Goal: among 12 crystals that contain indium, find one whose longitudinal speed of sound is 4.295 km/s within 0.100 km/s. Method: r2SCAN+D4 calculations in the unnamed code, one candidate after another.

From earlier calculations, the mean nearest-neighbour distance of every candidate is already known:

| candidate | mean nearest-neighbour distance (Å) |
|---|---|
| InAs (zinc blende) | 2.6357 |
| InAgS2 (R-3m) | 2.6702 |
| Zn2AlGa2InO8 (C2/m) | 1.9614 |
| Al2GaInS6 (R3) | 2.3979 |
| AlIn3BiAs3 (Amm2) | 2.6175 |
| In3AsP2 (I-4m2) | 2.5687 |
| Na2In3AgS6 (C2/m) | 2.6721 |
| Ga3InAs4 (P-43m) | 2.4780 |
| InCuO2 (P6_3/mmc) | 1.9132 |
| GaIn3BiAs3 (Amm2) | 2.6235 |
| GaInAs2 (P-4m2) | 2.5075 |
| GaIn3As4 (P-43m) | 2.5341 |

Earlier results for crystals that contain indium show that those with a larger mean nearest-neighbour distance mostly have a lower longitudinal speed of sound. This rule guides the choice of the next candidate.

The first calculation is for GaInAs2 and gives 4.570 km/s.

Too high. Following the rule of thumb, we pick In3AsP2, with a larger mean nearest-neighbour distance of 2.5687 Å. The result is 4.662 km/s.

In3AsP2 gives a result further from the target, although the rule of thumb suggested otherwise. Other factors besides the mean nearest-neighbour distance play a role. The search continues. To lower the result, we choose a larger mean nearest-neighbour distance. The candidate InAgS2 (2.6702 Å) gives 4.330 km/s.

The result lies within the tolerance around the target, which makes this crystal the answer to the search.